Going through crystals that contain tin to hit a chosen minimum direct gap

Goal: find, among 14 crystals that contain tin, a crystal with a minimum direct gap of 2.78 eV, within 0.10 eV. We run PBEsol in Quantum ESPRESSO 7.5 on one candidate at a time.

From earlier calculations we already know the formation energy for every candidate. The table lists them.

```
candidate   structure  formation energy (eV/atom)
BaSnPbO4       Cmc2_1                      -1.857
K4SnTe4         P-43m                      -0.724
Li8SnPbO8        Amm2                      -1.783
Ti2SnPb3O9         Pm                      -2.062
SrCaSn2O6       Fm-3m                      -2.185
CsTlSnF6         P3m1                      -2.501
LiInSn2O6        Pmm2                      -1.523
CsSnI2Br         Pmmm                      -1.173
Ba3Ti2SnO9       Pmm2                      -2.914
Hf2SnPb3O9       P4mm                      -2.244
SnH5CBr3N2       Amm2                      -0.551
Ca2TiSnO6       Fm-3m                      -2.662
ZrSnO4       I4_1/amd                      -2.390
ZrSnPb2O6          Cm                      -1.986
```

Earlier results for crystals that contain tin show that those with a higher formation energy mostly have a smaller minimum direct gap. We can use that to guide the choice.

1. Starting with K4SnTe4, the result is 0.82 eV.
2. This is too low. A crystal with a lower formation energy is next. This is ZrSnPb2O6, with a formation energy of -1.986 eV/atom. It gives 2.50 eV.
3. The linear estimate from the last two results says formation energy should be about -2.196 eV/atom. We take SrCaSn2O6, with -2.185 eV/atom, the closest left, and get 1.44 eV.
4. So SrCaSn2O6 took us further from the target, even though formation energy said otherwise. Formation energy is only a rough guide, and the search continues. Since the result is below the target, we pick Ba3Ti2SnO9 with its lower formation energy of -2.914 eV/atom. That gives 2.70 eV.

This crystal fits, and the search ends after four runs.